## Finding the biaxial strain in the (100) plane that gives Ga2In3As5 (C2) the wanted mean nearest-neighbour distance

We seek the biaxial strain in the (100) plane at which Ga2In3As5 (C2) attains a mean nearest-neighbour distance of 2.517 Å to within 0.002 Å, determining it through PBEsol calculations in GPAW. Calculations are available only at -1.2, 0, +1.2 and +2.4 %, so the answer has to be drawn from these settings.

The search begins at +2.4 %, where the result is 2.538 Å. The result so far was too high, and since stretching a crystal usually moves its atoms apart, the next run used +1.2 %, which gave 2.527 Å. On a linear estimate the target lies at about +0.1 %, and at 0 %, the nearest setting available, one obtains 2.516 Å. The result is therefore close enough to the target, and the search concluded after three runs.